The aim of this part is to find the biaxial strain in its plane at which the mean nearest-neighbour distance of Ta3NbS8 (single layer) reaches 2.4958 Å, to within 0.0010 Å, using PET-MAD-S 1.6 calculations in UPET 0.3.1. Only the settings 0, +1, +2 and +3 % were available for the runs.

A first run was made at 0 % and gave 2.4720 Å. It is known that stretching a crystal usually moves its atoms apart. As the current value was too low, this pointed towards +2 %, and that run returned 2.4876 Å.

Drawing a straight line through the last two results, the target would be reached at about +3.1 %. The closest setting available is +3 %, and it gives 2.4956 Å. This meets the target of 2.4958 Å within the tolerance, which brought the search to an end.